## The volume per atom of CoCu2SnSe4 (C2) as a function of biaxial strain in the (001) plane: locating a target value

Aim of this experiment: find the biaxial strain in the (001) plane that brings the volume per atom of CoCu2SnSe4 (C2) to 23.989 Å³ (tolerance 0.040 Å³). Method: PBE, as implemented in VASP. For this question, only the settings 0, +1, +2 and +3 % are open to us in the runs.

We begin with 0 %, which yields 23.175 Å³. Known from physics: stretching a crystal usually gives it more volume. With the current value too low, the search moves to +2 % and obtains 23.724 Å³.

Drawing a straight line through the last two results, we expect the target near +3.0 %. The closest setting we can use is +3 %. It gives 23.996 Å³. With this, the target of 23.989 Å³ is met within the tolerance, and the search stops.

All of the runs discussed so far are gathered below, in the order in which they were made.

| strain (%) | volume per atom (Å³) |
|---|---|
| 0 | 23.175 |
| 2 | 23.724 |
| 3 | 23.996 |